Search for the strain along [001] under uniaxial stress at which Ba2TiSnO6 (P4/mmm) reaches a set volume per atom

I want to find the strain along [001] under uniaxial stress at which Ba2TiSnO6 (P4/mmm) has a volume per atom of 13.41 Å³, within 0.01 Å³. For this, I run rigid-ion Morse calculations in LAMMPS. The protocol allows runs at -0.75, 0, +0.75 and +1.5 % and at no other settings.

The first run, at 0 %, gives 13.44 Å³. So far the value is too high. It is known that stretching a crystal usually gives it more volume. I therefore choose -0.75 % as the next setting and obtain 13.41 Å³. The result lies within the tolerance. I end the search after two runs.